For Cd2SeS (P-4m2), the biaxial strain in the (001) plane is sought at which the phonon-limited hole mobility at 300 K in the strained plane equals 61.95 cm²/(V s) within 1.00 cm²/(V s). All runs use PBEsol in Quantum ESPRESSO. For the mobility, the bands were fitted to HSE06 in VASP, and the electron–phonon couplings come from a GGA in Quantum ESPRESSO. Of all possible settings, only -2.4, -1.6, -0.8 and 0 % are covered by calculations.

At 0 %, the starting point, the result is 46.55 cm²/(V s). Too low a value at the very first setting, which lies at one end of the range, leaves settings on one side only. Of these, -0.8 % is tried next and gives 55.59 cm²/(V s). The last two runs, joined by a straight line, point to roughly -1.36 %. -1.6 % is the closest setting available and yields 61.29 cm²/(V s). That result meets the target of 61.95 cm²/(V s) within the tolerance, so no further runs are needed.